**Which of the crystals of two elements has the effective hole mass we want**

The question is which of 13 crystals of two elements has an effective hole mass of 1.39 mₑ, within 0.07 mₑ. I calculated the effective hole mass for one candidate at a time, with LDA in SIESTA. Before these calculations, the structures were relaxed with r2SCAN.

I looked up the band gap for each candidate in earlier calculations. The table below lists them.

| candidate | structure | band gap (eV) |
|---|---|---|
| Cu2O | Pn-3m | 0.521 |
| SnO2 | rutile | 0.753 |
| Ga4Cl7 | R-3m | 2.828 |
| Si7Ge | Cm | 0.469 |
| HfO2 | Pbca | 4.098 |
| TiO2 | Pbca | 2.178 |
| Ga4I7 | R-3m | 0.630 |
| SnC | P6_3mc | 1.139 |
| Ga4Br7 | R-3m | 1.932 |
| Cu2S | P4_32_12 | 0.718 |
| SiO2 | rutile | 5.497 |
| Si3Ge11 | Cm | 0.355 |
| ZrS2 | Pca2_1 | 0.821 |

I went by a trend seen in earlier results for crystals of two elements. Those with a larger band gap mostly have a larger effective hole mass.

The search began with Ga4Cl7. That gives 2.41 mₑ. Too high, so I picked Ga4I7, whose band gap is smaller at 0.630 eV. Its result is 1.17 mₑ. The last two results, on a straight line, reach the target at a band gap near 1.020 eV. Among the candidates left, SnC is nearest with 1.139 eV. It comes out at 0.25 mₑ. The rule of thumb doesn't hold for SnC. Its result moved away from the target, so band gap is not the whole story. Being below the target, the result points to a crystal with a larger band gap. For TiO2, with 2.178 eV, the calculation gives 1.45 mₑ. This is the one. The search among the crystals stops here.